At which pressure does the mean nearest-neighbour distance of TiCrN2 (R-3m) reach 2.0481 Å, within 0.0007 Å? I answer this question with PBEsol calculations in VASP. I can only run the calculation at the following settings: 0, 1.5, 3, 4.5 and 6 GPa.

I start with a run at 0 GPa and obtain 2.0600 Å. My result is too high at this point. Since pressure usually brings the atoms closer together, the next setting should be 1.5 GPa. It gives 2.0565 Å. A linear estimate based on the last two runs gives about 5.1 GPa. Since 4.5 GPa is the nearest setting available, I run it and find 2.0496 Å. The direction was right and the step too small. At 6 GPa, further on, the value is 2.0463 Å. Between the neighbouring settings 4.5 GPa and 6 GPa the result passes 2.0481 Å, but neither of them comes within the tolerance. Of the two, 4.5 GPa is closer, giving 2.0496 Å. If I draw a straight line between them, it meets the target at roughly 5.2 GPa.

The table below lists all the runs I have just described, in the order in which I made them.

```
pressure (GPa)  mean nearest-neighbour distance (Å)
0                                            2.0600
1.5                                          2.0565
4.5                                          2.0496
6                                            2.0463
```